Search among 8 crystals of space group P-6 for a formation energy of -0.410 eV/atom (tolerance 0.020 eV/atom). Each candidate run separately, revPBE in SIESTA 5.4.2. Listed below: candidates and mean atomic mass (known beforehand).

| candidate | mean atomic mass (u) |
|---|---|
| TaCrC2 | 64.24 |
| Ta2NbC3 | 81.81 |
| TaRuC2 | 76.51 |
| Ta3V2CrC6 | 64.07 |
| TaNbC2 | 74.47 |
| Ta2NbN3 | 82.80 |
| TaVC2 | 63.98 |
| Ta2NbP3 | 91.29 |

For crystals of space group P-6, earlier results give a trend: where the mean atomic mass is higher, the formation energy is mostly lower. The choice of candidates follows this. First candidate: TaCrC2. Formation energy: 0.087 eV/atom. Too high, so the search moves to a higher mean atomic mass. TaRuC2, with 76.51 u, gives 0.356 eV/atom. Against the heuristic: TaRuC2 is further from the target. Mean atomic mass is not all that counts. Continuing. For Ta2NbP3, chosen for its higher mean atomic mass of 91.29 u after a result that was too high, the calculation gives -0.399 eV/atom. That meets the target of -0.410 eV/atom, so this crystal is the one looked for. Stopped after three runs.